## The in-plane stress of W2MoN3 (P-6m2) as a function of biaxial strain in the (0001) plane: locating a target value

Aim of this experiment: find the biaxial strain in the (0001) plane that brings the in-plane stress of W2MoN3 (P-6m2) to -15.05 GPa (tolerance 1.00 GPa). Method: PBEsol, as implemented in Quantum ESPRESSO 7.5. The runs can only be carried out at the following settings: -2, -1, +1 and +2 %.

We begin with +1 %, which yields 6.65 GPa. Known from physics: more stretching needs more tensile stress. With the current value too high, the search moves to -1 % and obtains -7.52 GPa. From a linear estimate through the two most recent runs, the target should lie at about -2.1 %. The next run is at -2 %, the nearest available setting, and gives -15.25 GPa. With this, the target of -15.05 GPa is met within the tolerance, and the search stops.